The question was which strain along [010] under uniaxial stress brings the transverse strain of MnFe4Ni3Pt2 (Pm) to -0.27 %, give or take 0.03 %. I answered it with PBE runs in VASP 6.6.1. We can only run it at -1, -0.5, +0.5 and +1 %.

First I tried -0.5 %. The result was 0.13 %.
The value is too high. From physics, a crystal that is stretched in one direction usually shrinks across it. So the next run uses +0.5 %. The result is -0.14 %.
From the last two runs, a linear estimate gives roughly +0.98 %. So I ran +1 %, the nearest setting. That gave -0.27 %.
This lies within the tolerance of the target. The search took three runs.